For Si2Ge5Sn (Cm), I searched for the share of Ge replaced by In that sets its lattice parameter c to 7.1318 Å, within 0.0050 Å, using MACE-MPA-0 in MACE. I could only run the calculations at 0, 5, 10 and 20 %, so the answer has to come from those settings.

My first run, at 5 %, gives 7.0602 Å. The value is below the target. With only one point I cannot yet tell the direction, so my second run is at 0 %, giving 7.0351 Å.

Drawing a straight line through the last two results, I expect the target near 19.3 %. I ran the closest available setting, 20 %, and got 7.1350 Å. That is close enough to the target of 7.1318 Å, so the search ends after three runs.